Using PET-MAD-S 1.6 in UPET, we calculate the Young's modulus of 10 crystals that contain aluminium one after the other until one of them comes within 3.0 GPa of 121.3 GPa. For each candidate, the formation energy from earlier calculations is listed here.

| candidate | structure | formation energy (eV/atom) |
|---|---|---|
| AlIn5SbAs3N2 | P1 | -0.194 |
| Al5Ga2InAs6N2 | Pm | -0.520 |
| Al3GaSb2As2 | Pmm2 | -0.379 |
| Al3GaInSb5 | Imm2 | -0.244 |
| Al4In2PN5 | P3m1 | -0.841 |
| Al2GaInSbAs3 | P1 | -0.419 |
| Al5GaSb5As | Pmm2 | -0.301 |
| AlGa2As2P | I-4m2 | -0.517 |
| Al5GaSbAs3P2 | Cm | -0.518 |
| Al3GaPd4 | R3 | -0.866 |

In crystals that contain aluminium, as earlier results show, the Young's modulus mostly decreases as the formation energy becomes higher. This served as our guide in the search.

The first candidate is Al4In2PN5, and its Young's modulus comes out as 159.4 GPa.

The result is above the target. We therefore pick Al5GaSbAs3P2, whose formation energy is higher at -0.518 eV/atom, and obtain 98.9 GPa.

The last result falls short, so we go to Al5Ga2InAs6N2, where the formation energy is lower (-0.520 eV/atom). The calculation gives 121.1 GPa.

This is the crystal we were looking for, so the search ends here.